# Finding a wanted mean nearest-neighbour distance within crystals of two elements

The aim was to find which of 14 crystals of two elements had a mean nearest-neighbour distance of 2.748 Å, within 0.050 Å. The mean nearest-neighbour distance was calculated for one candidate at a time with vdW-DF in SIESTA 5.4.2.

Each candidate's mean atomic mass was available in advance and is tabulated here.

```
candidate	structure	mean atomic mass (u)
Ta2Se5	Cmmm	108.11
CaMg3	Fm-3m	28.25
AsCl3	R-3	45.32
HgS	P3_221	116.33
IrO2	rutile	74.74
NbRe	Cmme	139.56
CaF2	Pnma	26.02
ZnO	zinc blende	40.69
AlN	P-6m2	20.49
OsS2	Pa-3	84.78
SiC	P6_3mc	20.05
HfO2	Pca2_1	70.16
ScTa5	P-62m	158.28
Si3N4	P6_3/m	20.04
```

The choice of candidates followed a trend seen in earlier results for crystals of two elements: where the mean atomic mass was higher, the mean nearest-neighbour distance was mostly larger as well.

For SiC, the first candidate, the result was 1.913 Å. The result lay below the target. The next candidate, HgS, had a higher mean atomic mass (116.33 u) and gave 2.502 Å. Linear estimate of the mean atomic mass at the target: about 156.54 u. Nearest remaining candidate: ScTa5 (158.28 u). Result: 2.961 Å. A linear estimate from the last two results placed the target near a mean atomic mass of 138.81 u. The closest candidate left was NbRe, at 139.56 u, which gave 2.742 Å. The result for NbRe, 2.742 Å, met the target of 2.748 Å. The search ended after four runs.